### A target electron affinity among films that contain potassium

This search covers 10 films that contain potassium. The goal is an electron affinity of 1.71 eV, within 0.09 eV. Each candidate is calculated in turn with PBE in the unnamed plane-wave code.

For reference, the table gives the band gap of all candidates. The numbers are from earlier calculations.

| candidate | crystal structure | film | band gap (eV) |
|---|---|---|---|
| KBiS2(11-20) | R-3m | 10.4 Å | 1.239 |
| K2MgMnF6(110) | C2/m | 9.3 Å | 2.199 |
| KLaHf2O6(100) | Imm2 | 5.9 Å | 3.392 |
| RbKCl2(110) | P4/mmm | 19.7 Å | 4.766 |
| KCaCO3F(11-20) | P-6m2 | 5.2 Å | 3.840 |
| CsKPtBr3Cl3(11-20) | R3m | 15.0 Å | 1.676 |
| K6Au6Ge3Se8S4(010) | – | 10 Å, S at the surface | 1.529 |
| KBrO3(11-20) | R3m | 9.1 Å | 4.348 |
| K4ZnP2(11-20) | R-3m | 11.3 Å | 0.555 |
| Rb2K3Cl5(110) | – | 11 Å, Rb at the surface | 4.252 |

Earlier results for films that contain potassium show a trend. Those with a larger band gap mostly have a smaller electron affinity. This trend guides the choice of candidates.

First, K4ZnP2(11-20) is calculated. It gives 2.15 eV.

This lies above the target. Next is K6Au6Ge3Se8S4(010), whose band gap is larger, at 1.529 eV. Its result is 3.59 eV.

This goes against the rule of thumb. K6Au6Ge3Se8S4(010) moved the result away from the target. Factors other than the band gap play a part. With the result above the target, KCaCO3F(11-20) is chosen for its larger band gap of 3.840 eV. It gives 1.73 eV.

This crystal is the one that was searched for.